The task is to find the biaxial strain in the (001) plane at which Ga2InN3 (Cm) has a density of 6.683 g/cm³. A deviation of 0.010 g/cm³ is allowed. Each run is a calculation with PET-OMAD-S, done in UPET 0.3.1. Only the following settings can be computed: -3, -2, -1 and 0 %.

The first setting is 0 %. The value there is 6.449 g/cm³.
The value so far is too low. We know that stretching a crystal usually lowers its density. So the next setting is -2 %, on the side this points to. It gives 6.600 g/cm³.
Draw a straight line through the last two results. It meets the target near -3.1 %. We run at -3 %, the closest setting. The result is 6.682 g/cm³.
The result lies within the tolerance. We are done after three runs.